At which share of K replaced by Na does the band gap of K4Br2O (I4/mmm) reach 1.05 eV, within 0.02 eV? Calculations with PBEsol in Quantum ESPRESSO 7.5 answer this. The choice is limited to 0, 25, 50, 75 and 100 %, since these are the only settings at which runs can be made.

The first run, at 100 %, gives 2.01 eV.

The first run used a setting at one end of the available range, and its result was too high. Only settings on one side of it remain, so the next run uses 75 %, which gives 1.30 eV.

That step was in the right direction but too small, and the next run is at 50 %. It yields 1.14 eV.

Following a straight line through the last two runs, the target lies near 36 %. The next run uses 25 %, the nearest setting, and gives 1.06 eV.

Since this falls within the tolerance, the search is complete after four runs.

The following table records each of these runs in sequence, from the first to the last.

| share replaced (%) | band gap (eV) |
|---|---|
| 100 | 2.01 |
| 75 | 1.30 |
| 50 | 1.14 |
| 25 | 1.06 |